The density of Hf8C3N3 (C2/m) as a function of biaxial strain in the (001) plane, and where it hits the target

Target: a density of 13.455 g/cm³ for Hf8C3N3 (C2/m), with a tolerance of 0.040 g/cm³. The setting to vary is the biaxial strain in the (001) plane, and the calculations use PET-OMAD-S in UPET 0.3.1. We can only run the calculations at -2, -1, 0, +1 and +2 %.

First setting: 0 %. Result: 13.268 g/cm³.
Our value is too low, and stretching a crystal usually lowers its density. The search therefore moves to -1 %, where we get 13.449 g/cm³.
This is within the tolerance, so the search ends here.